The task is to find, among 14 point defects in crystals that contain silicon, one with a maximum gap near the Fermi level of 0.5 eV (within 0.1 eV). Candidates are calculated one by one using PBEsol in GPAW. For reference, the table below gives the distance to the site's neighbours of the candidates, taken from earlier calculations.

| candidate | crystal structure | defect | mean distance to neighbours (Å) |
|---|---|---|---|
| SiC | zinc blende | In-doped, cell of 32 atoms | 2.14 |
| SiSnC2 | P3m1 | Pb-doped, cell of 48 atoms | 2.19 |
| ZrSiC2 | P6_3mc | Al-doped, cell of 32 atoms | 2.06 |
| Si11Ge5 | Pm | Sb-doped, cell of 32 atoms | 2.58 |
| ZnSiO3 | Ibam | 25% In | 2.03 |
| SiGe2 | C2/m | 12.5% Al | 2.45 |
| Si5Ge6Sn | Pmm2 | Al-doped, cell of 24 atoms | 2.46 |
| SiO2 | P4_32_12 | Sb-doped, cell of 24 atoms | 1.97 |
| Si5Ge | Imm2 | 4% As | 2.43 |
| Si3Ge5 | Cm | Sb-doped, cell of 32 atoms | 2.64 |
| Si3GeO8 | C2/m | F-doped, cell of 36 atoms | 1.96 |
| Si3Ge | Cmcm | P-doped, cell of 32 atoms | 2.36 |
| Si5Ge3 | Pmm2 | Sb-doped, cell of 32 atoms | 2.59 |
| SiSn | zinc blende | Sb-doped, cell of 32 atoms | 2.63 |

The choice is guided by earlier results for point defects in crystals that contain silicon. There, crystals with a larger distance to the site's neighbours mostly had a smaller maximum gap near the Fermi level.

For Al-doped Si5Ge6Sn, the first candidate, the calculation gives 0.2 eV.

The value falls short, so we pick Si5Ge with 4% As, with a smaller distance to the site's neighbours of 2.43 Å. Its result is 0.5 eV.

This crystal meets the target, and we stop.